Calculations with LDA in ABINIT are used to determine the share of Sr replaced by Ba at which the lattice parameter a of SrHg (CsCl type) equals 4.028 Å, within 0.009 Å. Calculations are available only at the following settings: 0, 33.3, 66.7 and 100 %.

The first run, at 66.7 %, gives 3.973 Å. Being too low, and with the direction not yet known from one run, the result calls for a second run at 0 %. This gives 3.852 Å. A straight line through the last two runs reaches the target at about 97 %. The nearest available setting is 100 %, which gives 4.032 Å. The deviation from the target is within the tolerance. The search therefore ends.